## Shear modulus of InP (zinc blende) as a function of share of In replaced by Ga

For InP (zinc blende), we look for the share of In replaced by Ga at which the shear modulus equals 36.48 GPa within a tolerance of 0.60 GPa. The answer is found by running MACE-MPA-0 calculations in MACE 0.3.16 at several settings. Calculations in this data set can be run only at 0, 25, 50, 75 and 100 %, and no intermediate settings are available.

The initial run is made at 25 % and gives 31.33 GPa. The value is below the target. Since one run alone does not tell in which direction to go, a second one follows at 75 %, giving 40.27 GPa. From a straight line through the previous two points, the target should lie at about 54 %. The run at 50 %, the closest setting available, returns 36.21 GPa. That result lies close enough to the target of 36.48 GPa, and no further runs were needed.